### Finding the thickness of a film with (110) faces that gives InN (rock salt) a chosen density of states near the Fermi level

We want the thickness of a film with (110) faces that brings the density of states near the Fermi level of InN (rock salt) to 0.187 states/eV per atom, to within 0.005 states/eV per atom. Calculations with PBEsol in the unnamed plane-wave code are used to find it. The workflow can run calculations only at 6.6, 11.5, 16.5 and 21.4 Å.

We start at 11.5 Å and obtain 0.172 states/eV per atom. That falls short of the target. To learn which way to move, we run a second calculation at 21.4 Å and obtain 0.092 states/eV per atom. Moving that way made things worse, so the next run is at 6.6 Å, on the opposite side. It yields 0.186 states/eV per atom. That is close enough to 0.187 states/eV per atom to fall within the tolerance, and the search stops after three runs.